The question here is which of 11 crystals that contain silicon has a maximum zone-centre phonon frequency without LO shift of 710.50 cm⁻¹, within 20.00 cm⁻¹. The maximum zone-centre phonon frequency without LO shift is calculated with SevenNet-l3i5 in SevenNet 0.13.0, one candidate at a time.

We already know the mean atomic mass of all the candidates. They are listed here:

| candidate | mean atomic mass (u) |
|---|---|
| Co2Pt3Si10 (I4/mmm) | 65.6 |
| CoSi2 (fluorite) | 38.4 |
| MgZnAgSi (F-43m) | 56.4 |
| CoNiW2Si2 (R-3m) | 90.2 |
| Ni5SiAs (P4/mmm) | 56.6 |
| ZnPtSi (half-Heusler) | 96.2 |
| CrFeCo6Si8 (R3) | 42.9 |
| Mg2SiGeO6 (R3) | 24.5 |
| PdPt2Si3 (P4mm) | 96.8 |
| Si5GeC6 (P3m1) | 23.8 |
| CoIrRu2Si8 (R3m) | 56.5 |

Earlier results for crystals that contain silicon show that those with a higher mean atomic mass mostly have a lower maximum zone-centre phonon frequency without LO shift, so I used that to guide the choice.

I started with CrFeCo6Si8, which gave 436.48 cm⁻¹. Too low, so the search moved to a lower mean atomic mass. The next candidate, Si5GeC6 with 23.8 u, gave 870.13 cm⁻¹. A straight line through the last two results puts the target at a mean atomic mass of about 30.8 u. Of the candidates left, Mg2SiGeO6 comes nearest, at 24.5 u, and it gave 721.20 cm⁻¹. That matches the target of 710.50 cm⁻¹ within the tolerance, so this is the crystal I was looking for. It took three runs to find it.